Among 10 crystals of space group R-3m, the search looks for a Debye temperature of 566.0 K, within 20.0 K. Each candidate is calculated in turn with PBE in the unnamed code. Known mean nearest-neighbour distance of the candidates, from earlier calculations, is listed below.

| candidate | mean nearest-neighbour distance (Å) |
|---|---|
| TaW6Mo | 2.76 |
| CsS2O6 | 1.85 |
| Si2B13 | 1.79 |
| Y2CN | 2.48 |
| CdPbSe2 | 2.96 |
| Zr3Hf2N5 | 2.28 |
| B6Sb | 1.82 |
| ScInN2 | 2.29 |
| La4ZrHf3O14 | 2.17 |
| Al4Ni3Ag | 2.59 |

Earlier results for crystals of space group R-3m show that those with a larger mean nearest-neighbour distance mostly have a lower Debye temperature. This guides the choice here.

1. Y2CN is run first and yields 487.4 K.
2. The result falls short, so the search moves to a smaller mean nearest-neighbour distance: ScInN2 (2.29 Å) yields 570.0 K.

The match to 566.0 K identifies this crystal as the one sought. Two runs were made in all.